The aim is the biaxial strain in the (11-20) plane that brings the density of Sn (P6_3/mmc) to 5.75 g/cm³ within 0.01 g/cm³. The calculations use PBEsol in GPAW. Calculations are available only at -0.8, 0, +0.8 and +1.6 %.

A first run at 0 % returns 5.69 g/cm³.

The value so far is too low. Since stretching a crystal usually lowers its density, the next run used -0.8 %, which gave 5.75 g/cm³.

With this, the search for 5.75 g/cm³ is complete after two runs.